The task is to find one of 16 crystals of four elements whose formation energy is -0.4365 eV/atom, within 0.1000 eV/atom. The formation energy is obtained from calculations with PBEsol in SIESTA, made for a single candidate at a time.

The candidates are listed below together with their mean atomic mass, which is known already.

| candidate | mean atomic mass (u) |
|---|---|
| Hg4TeSe2S (Pm) | 140.0 |
| Li4Sn2SO5 (Cm) | 31.4 |
| Ga6BiSbAs4 (P-4m2) | 87.4 |
| TiAlInP3 (P3m1) | 47.1 |
| Sc2AlInN4 (I-4m2) | 36.0 |
| BaHfCCl (R3m) | 90.8 |
| CoNi2PdSi8 (Cm) | 42.3 |
| KLaRu2O6 (Amm2) | 47.6 |
| CoPt3Si3Ge (Pm) | 100.1 |
| SiGe4SnN8 (Pm) | 39.2 |
| Nb2Cr3WN6 (Cmmm) | 50.8 |
| HfMoSiC (R3m) | 78.6 |
| AlIn5Sb4P2 (P3m1) | 95.8 |
| KHf2BiO6 (I-42m) | 70.1 |
| TaSnPbC (P3m1) | 129.7 |
| KLaSi2O6 (Pmn2_1) | 33.0 |

The candidates are chosen with a rule drawn from earlier results for crystals of four elements, in which those with a higher mean atomic mass have mostly shown a higher formation energy.

A first calculation, for Ga6BiSbAs4, gives -0.1896 eV/atom.

To bring the result down, a crystal with a lower mean atomic mass is chosen, namely HfMoSiC at 78.6 u, and it yields -0.4621 eV/atom.

This meets the target -0.4365 eV/atom within the tolerance, and the search among the crystals concludes after two runs.